**Which of the crystals of two elements reaches a given effective hole mass**

Among 15 crystals of two elements, we look for one with an effective hole mass of 3.0 mₑ within 0.1 mₑ, calculating the effective hole mass with PBE in FLEUR for one candidate at a time. For the structures, we rely on a prior relaxation with PBEsol.

Previous calculations already determine the band gap for every candidate, which the table summarises.

| candidate | band gap (eV) |
|---|---|
| CsCl (CsCl type) | 5.36 |
| Mg3As2 (Pn-3m) | 0.66 |
| MgO (R-3m) | 4.13 |
| TiO2 (fluorite) | 1.14 |
| BP (zinc blende) | 1.23 |
| HfO2 (P4_2/mnm) | 4.05 |
| BaSe (rock salt) | 1.97 |
| CsAu (CsCl type) | 0.87 |
| CaS (rock salt) | 2.29 |
| KCl (rock salt) | 5.26 |
| Cs3Sb (Fm-3m) | 0.95 |
| RuAs2 (Pnnm) | 0.45 |
| Li3N (P6_3/mmc) | 1.26 |
| MgF2 (rutile) | 7.11 |
| CdTe (zinc blende) | 0.75 |

Earlier results establish a rule that holds for crystals of two elements: the band gap and the effective hole mass mostly rise together. This rule steers the search. The search starts at CsAu, whose effective hole mass is 0.2 mₑ. The result is too low. A larger band gap points to MgF2, with 7.11 eV, and the calculation gives 3.0 mₑ. With this value within the tolerance, the search has found its crystal after two runs.